The aim is to find, among 10 crystals that contain cadmium, one with a band gap of 0.426 eV ± 0.060 eV. Candidates are calculated one by one with PBEsol in VASP.

For each candidate, the mean nearest-neighbour distance from earlier calculations is shown in the table.

```
candidate,structure,mean nearest-neighbour distance (Å)
Mg2ZnCdO4,Amm2,1.9856
Cd5HgS6,Pm,2.5272
CdAg5Pb2,Pmm2,2.9112
Cd3HgTe3S,Pm,2.6708
Zn3Cd3Te4S2,Pm,2.5356
MgZnCd2Se4,Cm,2.5270
CdGe2SnSb4,Cm,2.7548
Cd5HgSeS5,P3m1,2.5393
CdAg,WC type,2.9161
BaCdW2O8,I-4,1.9236
```

The choice is guided by earlier results for crystals that contain cadmium. In these, the band gap is mostly smaller where the mean nearest-neighbour distance is larger.

The search begins with Cd3HgTe3S. The calculated band gap is 0.000 eV.

Too low. Next is MgZnCd2Se4, whose mean nearest-neighbour distance is smaller at 2.5270 Å. The result is 0.987 eV.

A straight line through the last two results puts the target at a mean nearest-neighbour distance of about 2.6087 Å. Of those left, Cd5HgSeS5 is nearest, with 2.5393 Å. It gives 0.408 eV.

This is the crystal sought. The search ends after three runs.